At what pressure does the density of LiInTl2Cl6 (P-3m1) reach 5.03 g/cm³, within 0.07 g/cm³? To be settled by PET-OMat-S calculations in UPET. Calculations are limited to the settings 0, 2, 4 and 6 GPa.

First run at 0 GPa: 4.28 g/cm³. The result is too low, and pressure raises the density. Moved to 2 GPa accordingly, which gives 4.88 g/cm³. Still short of the target after the last step, so further in the same direction, to 4 GPa. Result: 5.23 g/cm³. The target of 5.03 g/cm³ lies between the results of the neighbouring settings 2 GPa and 4 GPa. Both fall outside tolerance, so the search stops here. 2 GPa is the nearer, at 4.88 g/cm³. A straight line between them meets the target at roughly 2.9 GPa.